The search covers 11 crystals of three elements, with the aim of finding a density of 4.35 g/cm³ (tolerance 0.20 g/cm³). Candidates were calculated one after another with PBE in VASP 6.6.1.

The following table lists the known mean atomic mass of each candidate.

<table>
<tr><th>candidate</th><th>structure</th><th>mean atomic mass (u)</th></tr>
<tr><td>HfB5C2</td><td>Amm2</td><td>32</td></tr>
<tr><td>Ga3IrRu</td><td>P6/mmm</td><td>100</td></tr>
<tr><td>KScS2</td><td>P4/mmm</td><td>37</td></tr>
<tr><td>ZrTa2N4</td><td>P2/m</td><td>73</td></tr>
<tr><td>Sr3SnO</td><td>Pm-3m</td><td>80</td></tr>
<tr><td>GaBiSe4</td><td>P4mm</td><td>99</td></tr>
<tr><td>K3CoF6</td><td>Fm-3m</td><td>29</td></tr>
<tr><td>Ag2IBr</td><td>R-3m</td><td>106</td></tr>
<tr><td>BaAlH6</td><td>P1</td><td>21</td></tr>
<tr><td>Zn2CdTe3</td><td>P4mm</td><td>104</td></tr>
<tr><td>Li3SiP2</td><td>R-3m</td><td>18</td></tr>
</table>

Within crystals of three elements, earlier results link a higher mean atomic mass to a higher density in most cases. The candidates were chosen on this basis.

The first candidate is Li3SiP2, with a density of 1.31 g/cm³. To raise the result, a candidate with a higher mean atomic mass was selected: ZrTa2N4, with 73 u. It gives 9.78 g/cm³. A straight line through the last two points reaches the target at a mean atomic mass of about 38 u. Among the candidates not yet calculated, KScS2 (37 u) is closest and yields 2.72 g/cm³. The search ended without a match. From the results obtained and the selection rule, the target crystal is expected to have a mean atomic mass between 37 u and 73 u, but none of the untried candidates falls in this interval. The closest value was obtained for KScS2, at 2.72 g/cm³.